Which of 14 crystals of three elements has a phonon-limited resistivity at 300 K of 20 μΩ cm, within 1 μΩ cm? Candidates were calculated one at a time using r2SCAN in the unnamed code.

Values of Drude plasma energy for all candidates, taken from previous calculations, were as follows.

```
candidate              Drude plasma energy (eV)
Mo2SiC (P-6m2)                            3.965
V2GaC (R3m)                               4.052
Zr2GaSb3 (P-4m2)                          3.871
Al3Ni2Ag (P4/mmm)                         7.039
ScInCu2 (Heusler)                         4.973
Ti3Zn2W (P4/mmm)                          3.445
ZrTiN2 (P-6m2)                            4.369
InAuSn (half-Heusler)                     6.691
CuAgPt (half-Heusler)                     3.369
TiAlW2 (P4/mmm)                           4.928
Ti2VC3 (Immm)                             4.722
InAg2Au (P3m1)                            6.928
TiTaRu2 (Heusler)                         4.965
Ta2VMo3 (P4/mmm)                          7.635
```

For crystals of three elements, earlier results indicated that the phonon-limited resistivity at 300 K was mostly lower where the Drude plasma energy was higher. The search made use of this.

1. Run one was done for Al3Ni2Ag and gave 7 μΩ cm.
2. Too low. The next candidate, ScInCu2, had a lower Drude plasma energy (4.973 eV) and gave 14 μΩ cm.
3. Since the value fell short of the target, V2GaC was chosen for its lower Drude plasma energy of 4.052 eV. The result was 20 μΩ cm.

The result met the target of 20 μΩ cm within the tolerance, so this was the crystal being sought.